Our task is to find the biaxial strain in the (001) plane that brings the minimum direct gap of Li3Sb (Fm-3m) to 3.14 eV, within 0.01 eV. Each trial is a calculation with HSE06@PBE, run in GPAW. The crystal structures were relaxed beforehand with r2SCAN, a different method from the one used for these values. The available settings are limited to -1.6, -0.8, 0, +0.8 and +1.6 %. Other settings cannot be computed.

A first calculation at +1.6 % gives 2.93 eV. The opening run, at one extreme of the settings, fell short of the target. Because of this, only settings on one side are left. We try 0 % next and obtain 3.06 eV.

A linear estimate from the last two runs puts the target at about -0.98 %. The closest setting we can use is -0.8 %, and it gives 3.09 eV. From the last two points, a straight line predicts the target at roughly -2.13 %. At -1.6 %, the nearest available setting, we get 3.14 eV. This is within the tolerance of the target, so the search ends after four runs.